Searching films that contain bromine for a target electron affinity

The aim is an electron affinity of 2.85 eV, within 0.10 eV, among 12 films that contain bromine. Each candidate gets its own PBEsol calculation in GPAW.

Mean nearest-neighbour distances for each candidate, from earlier calculations:

```
candidate,crystal structure,film,mean nearest-neighbour distance (Å)
CsPbBr3(010),Pnma,9.1 Å,2.959
RbK2Br3(001),–,"10 Å, K at the surface",3.316
Si2Ge2Br(010),–,"13 Å, H-capped, Br at the surface",2.333
CaCdAsBr(11-20),P-6m2,7.2 Å,2.693
Cs3I2Br(110),P4/mmm,12.5 Å,3.730
K5Br2Cl3(100),Immm,6.7 Å,3.088
RbZnBr3(10-10),P6_3/mmc,12.7 Å,2.775
TlSbPBr(11-20),R3m,7.9 Å,2.716
Si4Br(111),–,"13 Å, H-capped, Br at the surface",2.304
Cs2SnBr6(111),Fm-3m,18.7 Å,2.877
PbBr2(100),rutile,14.1 Å,2.895
NbSeBr(001),F-43m,10.3 Å,2.571
```

Previous data on films that contain bromine link a larger mean nearest-neighbour distance to a smaller electron affinity in most cases, and that steers which candidate comes next.

NbSeBr(001) is calculated first and gives 4.41 eV.

Above target, so the next pick is K5Br2Cl3(100), whose mean nearest-neighbour distance, 3.088 Å, is larger. Result: 1.58 eV.

The linear estimate from the last two results is a mean nearest-neighbour distance of about 2.856 Å. Of the crystals left, Cs2SnBr6(111), at 2.877 Å, is nearest, and it gives 4.81 eV.

The two most recent results, joined by a straight line, point to a mean nearest-neighbour distance of roughly 3.005 Å. CsPbBr3(010), with 2.959 Å, is the nearest remaining candidate, and its calculation gave 2.75 eV.

Close enough to 2.85 eV. This crystal is the one, found after four runs.